# Finding the biaxial strain in the (0001) plane that gives TiSi2C3 (P3m1) a set minimum direct gap

At which biaxial strain in the (0001) plane would the minimum direct gap of TiSi2C3 (P3m1) come to 1.630 eV, within 0.006 eV? We answered this with mBJ runs in VASP. The geometries used here came from an earlier relaxation with PBEsol. Only the settings -0.75, 0, +0.75 and +1.5 % were accessible to the calculations.

We started at 0 %, which gave 1.671 eV. Too high, with no direction known from one run: the next run was at +0.75 % and gave 1.710 eV.

From a straight line through the last two points, the target lay at about -0.79 %. The run at -0.75 %, the nearest setting, gave 1.633 eV. This was within the tolerance, and the search ended after three runs.